The aim is the biaxial strain in the (111) plane at which SrTe (rock salt) has a density of 5.09 g/cm³, to within 0.01 g/cm³. Calculations use PBEsol in the unnamed plane-wave code. Runs are restricted to -3.6, -2.4, -1.2 and 0 %, and the search is confined to these settings.

A first run at 0 % yields 4.96 g/cm³. It is known that stretching a crystal usually lowers its density. Because the current value is too low, the next run used -2.4 % and obtained 5.09 g/cm³. This is within the tolerance. The search is complete after two runs.